Which of 13 crystals of space group C2/m that contain oxygen had a transverse speed of sound of 4.21 km/s, to within 0.10 km/s, was determined by calculating one candidate at a time with SevenNet-0 in SevenNet. Earlier calculations had already given the volume per atom of every candidate. These values were as follows.

```
candidate	volume per atom (Å³)
AlInCu2O4	12.3
Pb2OF5	17.0
Bi4AsIO4	20.6
Ca2ZrRuO6	12.7
Ca2LuRuO6	12.9
Bi4PIO4	19.8
Mg2Sb2O7	14.3
SiGeSn2O8	10.7
AlGa2Cu3O6	11.0
Bi4SbIO4	21.9
Sr4IrRuO8	14.2
Mg5CuO6	9.7
Na3TiCo2O6	10.8
```

For crystals of space group C2/m that contain oxygen, earlier results showed that the transverse speed of sound was mostly lower where the volume per atom was larger. The search made use of this.

Calculation began with Bi4AsIO4, whose transverse speed of sound came out at 1.69 km/s.

A result that low called for a smaller volume per atom. The next candidate, SiGeSn2O8, with a volume per atom of 10.7 Å³, gave 4.23 km/s.

The result matched the target of 4.21 km/s within the tolerance, so this crystal was the one sought.